A target elastic constant C12 among crystals that contain magnesium

There are 10 candidates, all crystals that contain magnesium. The goal is an elastic constant C12 of 27.78 GPa, with a tolerance of 4.00 GPa. Calculations use r2SCAN in the unnamed code, one crystal at a time. The table lists the mean nearest-neighbour distance for each candidate. The values come from earlier calculations.

\begin{tabular}{lrr}
\hline
candidate & structure & mean nearest-neighbour distance (Å) \\
\hline
LiMg & CsCl type & 2.9710 \\
MgSe & rock salt & 2.7361 \\
Ca3MgC4N8 & R-3m & 1.5109 \\
MgCdS2 & P-4m2 & 2.4761 \\
LaMg2 & cubic Laves & 3.2880 \\
Mg6TeSe5 & P3m1 & 2.5922 \\
MgSnO3 & R-3 & 2.0378 \\
MgGaInS4 & R3m & 2.4369 \\
MgHfN2 & P3m1 & 2.0750 \\
Mg2GeO4 & P-3m1 & 1.8484 \\
\hline
\end{tabular}

The choice is guided by earlier results for crystals that contain magnesium. There, a larger mean nearest-neighbour distance usually means a lower elastic constant C12. First up: MgSnO3, with a calculated elastic constant C12 of 128.99 GPa. The value lies above the target. A candidate with a larger mean nearest-neighbour distance is needed. LaMg2, at 3.2880 Å, gives 25.17 GPa. This is the crystal sought. The search ends after two runs.